Mean nearest-neighbour distance of Ag (R-3m) and the pressure required for a given value

This entry determines, by calculations with PBEsol in VASP, the pressure that brings the mean nearest-neighbour distance of Ag (R-3m) to 2.836 Å within 0.003 Å. Only the settings 0, 2, 4 and 8 GPa may be used for the runs.

The search begins at 2 GPa, which gives 2.848 Å. The search has so far produced a value that is too high. Because pressure usually brings the atoms closer together, it proceeds to 8 GPa, where the result is 2.809 Å.

From the last two runs, a linear estimate puts the target at about 3.8 GPa. At 4 GPa, the nearest setting to this, the result is 2.834 Å. The result meets the target within the tolerance, and the search stops here, after three runs.